Among 13 crystals of two elements, we look for one with a band gap of 4.9 eV, within 0.2 eV. The band gap is calculated for one candidate at a time with PBEsol in Quantum ESPRESSO. Before these calculations, each structure was relaxed with another method, PBE.

The mean atomic mass of every candidate is already known and is listed in the table below.

| candidate | mean atomic mass (u) |
|---|---|
| KCl (rock salt) | 37.3 |
| GaHg3 (P6_3/mmc) | 167.9 |
| Si3N4 (I-43d) | 20.0 |
| Al2O3 (R-3) | 20.4 |
| CoRh (CsCl type) | 80.9 |
| NiSb (NiAs type) | 90.2 |
| CdS (P6_3mc) | 72.2 |
| Al2O3 (Pbcn) | 20.4 |
| MgF2 (rutile) | 20.8 |
| SnO2 (Pa-3) | 50.2 |
| FeTe2 (Pa-3) | 103.7 |
| CuPt (R-3m) | 129.3 |
| ZnS (P6_3mc) | 48.7 |

Among crystals of two elements, a higher mean atomic mass has mostly gone together with a smaller band gap in earlier results, and the search makes use of this. First in line is MgF2, with a result of 6.7 eV. The result is above the target. Turning to a crystal with a higher mean atomic mass, we pick SnO2 (50.2 u) and get 0.5 eV. A straight line through the last two results puts the target at a mean atomic mass of about 29.3 u. Of the candidates left, KCl comes nearest (37.3 u), and it gives 4.9 eV. This result is within the tolerance, and so this crystal is the answer to the search.